Share of Si replaced by Ge needed to reach a target shear modulus in Si (diamond)

For Si (diamond), the question is which share of Si replaced by Ge gives a shear modulus of 62 GPa, within 1 GPa. Calculations with PBEsol, run in GPAW 26.7.0, are used to answer it. Calculations are available only at the following settings: 0, 25, 50, 87.5 and 100 %.

The search starts at 25 %, and the value there is 58 GPa.

This is too low, and with only one run it is not yet clear which way to go. A second run is therefore made at 0 %, giving 61 GPa. The value is within the tolerance, which completes the search after two runs.